Among 8 crystals that contain barium, I searched for the one whose refractive index is 2.500, with a tolerance of 0.020. I calculated the refractive index for each candidate in turn using LDA in Quantum ESPRESSO. Before these calculations, I had relaxed the crystal structures with PBEsol. The following table shows the band gap of the candidates, as known from earlier calculations.

| candidate | band gap (eV) |
|---|---|
| BaTiO3 (P4mm) | 1.8 |
| BaZrO3 (cubic perovskite) | 3.1 |
| Ba3SeS2 (P-6m2) | 1.9 |
| BaSb2O6 (P-31m) | 2.9 |
| BaBrF (P4/nmm) | 4.6 |
| BaTiO3 (cubic perovskite) | 1.7 |
| BaO2 (I4/mmm) | 2.0 |
| BaTiB2O6 (R-3) | 2.6 |

My choice was guided by a trend in earlier results for crystals that contain barium: those with a larger band gap mostly have a lower refractive index. My first calculation was for BaTiO3 (cubic perovskite), with a result of 2.609. The value was too high. I therefore picked BaO2, with a larger band gap of 2.0 eV, and got 1.918. The straight line through the two most recent results meets the target at a band gap of about 1.7 eV. The nearest candidate still left was BaTiO3 (P4mm) (1.8 eV), which gave 2.489. This crystal matches the target of 2.500 within the tolerance, which ended my search.